The maximum zone-centre phonon frequency without LO shift across crystals that contain scandium and the search for a chosen value

The question addressed here is which of 12 crystals that contain scandium has a maximum zone-centre phonon frequency without LO shift of 590.35 cm⁻¹, within 20.00 cm⁻¹. The maximum zone-centre phonon frequency without LO shift is calculated with r2SCAN in the unnamed plane-wave code for one candidate at a time. For each of the candidates, the volume per atom is known from previous calculations, as summarised in the table that follows.

```
candidate           volume per atom (Å³)
ScRh3C (Pm-3m)                    13.477
ScIn2Cu3O6 (C2/m)                 13.392
LaScO3 (P3m1)                     13.894
ScCuS2 (I-42d)                    20.868
LiSc2Ru (Heusler)                 17.326
ScTaO4 (Pnc2)                     11.645
YSc4N5 (I4/m)                     12.069
Sc3Tl (Cu3Au type)                23.137
ScTaPb2O6 (Amm2)                  13.822
ScTaMnCo (P4mm)                   14.604
Sc4Se3S (Pm-3m)                   19.691
YScSi2O7 (C2)                     12.154
```

For crystals that contain scandium, earlier results indicate that a larger volume per atom mostly comes with a lower maximum zone-centre phonon frequency without LO shift. This relation is used to direct the search.

1. Starting with ScCuS2, the calculation gives a maximum zone-centre phonon frequency without LO shift of 363.77 cm⁻¹.
2. This falls short of the target, and the search therefore turns to a crystal with a smaller volume per atom, namely LiSc2Ru (17.326 Å³). Its result is 391.77 cm⁻¹.
3. The result lies below the target, so the next candidate should have a smaller volume per atom. This is ScTaMnCo, whose volume per atom is 14.604 Å³, and it yields 292.70 cm⁻¹.
4. With ScTaMnCo, the result moves away from the target rather than towards it, indicating that the volume per atom is not the whole story. The search continues with the remaining candidates. With the value too low, the next choice is YSc4N5, which has a smaller volume per atom of 12.069 Å³ and gives 578.09 cm⁻¹.

The search therefore ends with this crystal, which matches the target of 590.35 cm⁻¹ after four runs.